Calculations in CP2K with optB88-vdW are used here. They should find the biaxial strain in the (0001) plane at which WS2 (P6_3/mmc) reaches a band gap of 0.509 eV, within 0.030 eV. We may pick from 0, +1.2, +2.4 and +3.6 %. No other setting can be run.

The search begins at 0 %, with a result of 1.023 eV. At the end of the range, the first run gave a value that is too high. That leaves settings on one side only. Next is +2.4 %, which gives 0.700 eV. By a straight line through the last two points, the target lies at about +3.8 %. The run at +3.6 %, the nearest setting, gives 0.497 eV. The result matches 0.509 eV within the tolerance. We stop here.